## A search over crystals of three elements for a target band gap

The search runs over 15 crystals of three elements. The target band gap is 4.974 eV, within 0.200 eV. One candidate at a time gets an HSE06@PBE calculation in GPAW. The atoms were not relaxed in these runs. That step had been done before, with r2SCAN.

We do know the mean atomic mass of every candidate. The table lists it:

| candidate | structure | mean atomic mass (u) |
|---|---|---|
| Ta4Nb2O15 | Cm | 54.7 |
| Zr3HfSe8 | P-43m | 90.3 |
| MgZn5O6 | P3m1 | 37.3 |
| Bi2SeO2 | I4/mmm | 105.8 |
| AlPO4 | P6_422 | 20.3 |
| LuAlO3 | P6_3/mmc | 50.0 |
| In2HgTe4 | I-42m | 134.4 |
| Tl3GeF7 | P4/mbm | 74.4 |
| LaTlTe2 | R-3m | 149.6 |
| HfWO5 | Pmc2_1 | 63.2 |
| CdHgS2 | Pca2_1 | 94.3 |
| Cs2ClF | R-3m | 80.1 |
| SnSiO4 | C222_1 | 35.1 |
| Pb5SeS4 | C2/m | 124.3 |
| Ge2SnTe3 | Cm | 107.8 |

Earlier results give us a hint for crystals of three elements. Those with a higher mean atomic mass mostly have a smaller band gap. We let this guide the choice. Take In2HgTe4 first. It gives 1.056 eV. Too low. We move to HfWO5, whose mean atomic mass is lower at 63.2 u. That gives 2.636 eV. That is too low. So we want a crystal whose mean atomic mass is lower. We take AlPO4, with a mean atomic mass of 20.3 u. It gives 7.473 eV. Draw a straight line through the last two results. It puts the target at a mean atomic mass of about 42.5 u. Of the crystals left, MgZn5O6 comes nearest, at 37.3 u. It gives 2.812 eV. A linear estimate from the last two points says the mean atomic mass should be about 29.4 u. The closest remaining candidate is SnSiO4, with 35.1 u. Its result is 4.933 eV. This meets 4.974 eV within the tolerance. So the search has found its crystal.